Among 14 crystals of space group Pm, we searched for one with a minimum direct gap of 1.466 eV, within 0.050 eV, calculating the minimum direct gap with HSEsol in VASP for one candidate at a time. The calculations were carried out on structures relaxed with PBE+D3(BJ). The previously known mean atomic mass of the candidates is tabulated below.

| candidate | mean atomic mass (u) |
|---|---|
| HfTiAs2Br2 | 89.3 |
| Sn4SeS7 | 64.9 |
| WMoSeS3 | 75.8 |
| HfPtSe3S | 107.1 |
| W2Mo2TeSe7 | 103.3 |
| BiSb3Te2Se4 | 114.5 |
| GaIn3Se4 | 91.3 |
| ZrPtSe2S2 | 84.7 |
| Bi3SbTe6 | 151.4 |
| TiPtSe2S2 | 77.5 |
| Bi2Sb2Te3Se3 | 128.1 |
| BiSb3Te6 | 134.0 |
| Mo4TeSe7 | 88.7 |
| WMoSe2S2 | 83.6 |

Among crystals of space group Pm, a higher mean atomic mass had mostly gone with a smaller minimum direct gap in earlier results, and this was used to select the next candidate.

The first candidate was BiSb3Te6, with a calculated minimum direct gap of 0.206 eV. The value lay below the target, and the search moved to a lower mean atomic mass. The candidate TiPtSe2S2, with a mean atomic mass of 77.5 u, gave 1.039 eV. To raise the result, we selected Sn4SeS7, whose mean atomic mass of 64.9 u was lower, and obtained 1.514 eV. This value fell within the tolerance, so the crystal was accepted and the search was concluded.